Reaching a target density for Ni3Pd (Fm-3m) by varying the pressure

We look for the pressure that brings the density of Ni3Pd (Fm-3m) to 10.247 g/cm³, with a tolerance of 0.020 g/cm³. The calculations use r2SCAN as implemented in the unnamed plane-wave code. We can run calculations at 0, 2.5, 5 and 7.5 GPa, and at no other settings.

The first run, at 0 GPa, gives 9.904 g/cm³.
It is well established that pressure raises the density. With the current value too low, the sensible next choice is 2.5 GPa, and it yields 10.027 g/cm³.
A straight line through the last two runs reaches the target at about 7.0 GPa. The nearest available setting is 7.5 GPa, which gives 10.254 g/cm³.
This is close enough to the target of 10.247 g/cm³, within the tolerance, and the search ends after three runs.